# Search over biaxial strain in the (0001) plane for a chosen density of LaYAl2O6 (R32)

For LaYAl2O6 (R32) I look for the biaxial strain in the (0001) plane that brings the density to 6.05 g/cm³, give or take 0.01 g/cm³, using PBEsol in Quantum ESPRESSO. The settings available to me are -0.8, 0, +0.8 and +1.6 %, and no others.

The first setting I try is +0.8 %. Result: 5.91 g/cm³.

The last result is too low, and stretching a crystal usually lowers its density. I therefore chose −0.8 % as the next setting. Result: 6.05 g/cm³.

This is close enough to 6.05 g/cm³, and the search ends.